We searched for the pressure that brought the lattice parameter a of FeAs2 (Pnnm) to 5.208 Å, within 0.007 Å, using PBEsol calculations in VASP. Runs were limited to 0, 5, 10 and 20 GPa, and the answer was sought among these settings only.

At 0 GPa, the first calculation gave 5.251 Å. The next setting followed from physics: pressure usually shortens the lattice parameters. As the value was too high, we ran 10 GPa, which gave 5.175 Å. A linear estimate from the last two runs put the target at about 5.7 GPa, so we ran at 5 GPa, the closest setting available. It gave 5.211 Å. With this result inside the tolerance, the search was complete after three runs.